The search covers 10 crystals of space group Pmc2_1 that contain silicon for a formation energy of -0.472 eV/atom ± 0.020 eV/atom. Each candidate is calculated separately with PET-OMat-S in UPET. Earlier calculations provide the following mean nearest-neighbour distances for the candidates.

| candidate | mean nearest-neighbour distance (Å) |
|---|---|
| HfPdSi2 | 2.5278 |
| CoPtSi2 | 2.3173 |
| CoCuSiGe | 2.3301 |
| NiPdSiGe | 2.3806 |
| ZrHfMo2Si2 | 2.5980 |
| CoAgSiGe | 2.3835 |
| ScVSi2 | 2.4890 |
| PdPtSiSn | 2.4773 |
| CoNiSiGe | 2.3094 |
| ZrTaSi2 | 2.5541 |

For crystals of space group Pmc2_1 that contain silicon, earlier results link a larger mean nearest-neighbour distance to a lower formation energy in most cases. This trend guides which candidate comes next. CoAgSiGe is calculated first and gives -0.059 eV/atom. The value is too high. ZrTaSi2, whose mean nearest-neighbour distance is larger at 2.5541 Å, gives -0.677 eV/atom. A straight-line estimate gives a mean nearest-neighbour distance of about 2.4975 Å. Of the remaining candidates, ScVSi2 at 2.4890 Å is nearest. Result: -0.534 eV/atom. From a straight line through the last two points, the target lies at a mean nearest-neighbour distance of roughly 2.4608 Å. PdPtSiSn, with 2.4773 Å, comes closest and gives -0.488 eV/atom. That meets the target within the tolerance. This crystal is the one sought, and the search ends here.